We want to find the strain along [0001] under uniaxial stress at which Ga2CS (R3m) has a minimum direct gap of 1.05 eV, give or take 0.01 eV. The runs use rev-vdW-DF2 in VASP. Structural relaxation was done beforehand with PBEsol. The choice is limited to -2, -1, 0, +1 and +2 %. Runs at other settings are not possible.

At −2 %, the first calculation gives 1.17 eV. Because the first run already sat at the end of the range and came out too high, every remaining setting lies on one side of it. We therefore continued with −1 % and obtained 1.13 eV. Drawing a straight line through the last two results, we expect the target at about +1.0 %. The nearest setting we can use is +1 %, and it gives 1.05 eV. The result lies within the tolerance, which completes the search after three runs.